For ZnGeAs2 (Ama2), the question is at which share of Ge replaced by Si the density reaches 5.27 g/cm³, within 0.03 g/cm³. Calculations with r2SCAN in VASP answer it one run at a time. It helps to keep in mind that the calculations cover just 0, 25, 50, 75 and 100 %, and nothing beyond these settings.

The search opens at 75 %, with a result of 4.83 g/cm³.

Since the result lies below the target and one run says nothing about the trend, a second run follows at 50 %. The result is 4.98 g/cm³.

A linear estimate from the last two runs puts the target near 2 %. The nearest setting we can use is 0 %, and it yields 5.27 g/cm³.

The value now falls within the accepted range around the target, so the search is complete after three runs.